Among 13 crystals of space group P6_3/mmc, we look for a mean nearest-neighbour distance of 2.5775 Å within 0.0400 Å, computing each candidate with PBEsol in VASP 6.6.1. We start from the mean atomic mass, which is known for all candidates:

| candidate | mean atomic mass (u) |
|---|---|
| TiCuN2 | 34.86 |
| MgIn2Pb | 115.29 |
| Fe2Pd | 72.70 |
| Ga3Ru2 | 82.26 |
| Zr2AlN | 55.86 |
| CrGe | 62.31 |
| Nb2BS | 57.17 |
| MgCd2Pb | 114.08 |
| Nb2AsC | 68.19 |
| CsCuI3 | 115.43 |
| LaZnPt2 | 148.61 |
| K2CO3 | 23.03 |
| Zr3Al3C5 | 37.70 |

Among crystals of space group P6_3/mmc, a higher mean atomic mass mostly goes with a larger mean nearest-neighbour distance, according to earlier results. We use this to pick the next candidate. For Nb2BS, the first candidate, we obtain a mean nearest-neighbour distance of 2.3297 Å. Too low. Next comes Ga3Ru2, with a higher mean atomic mass of 82.26 u. We obtain 2.4645 Å. A straight line through the last two results puts the target at a mean atomic mass of about 103.29 u. Among the remaining candidates MgCd2Pb comes nearest (114.08 u), and it gives 2.9726 Å. The search ends here without a match. The results so far and the search rule place the wanted mean atomic mass between 82.26 u and 114.08 u, but none of the untried candidates falls in that range. The closest value comes from Ga3Ru2, at 2.4645 Å.